This entry finds the biaxial strain in the (001) plane at which the minimum direct gap of Sr2HfTiO6 (Fm-3m) reaches 2.492 eV, within 0.008 eV. Calculations with PBE in CP2K 2026.2 supply each value. Runs are possible at 0, +0.8, +1.6 and +2.4 % only.

The search begins at +1.6 %, which yields 2.375 eV. That falls short of the target. To learn which way to go, a second run at +2.4 % follows and returns 2.323 eV. A linear estimate from the last two runs puts the target near -0.20 %. The run at 0 %, the closest setting available, gives 2.492 eV. The value falls within the tolerance of the target, which ends the search.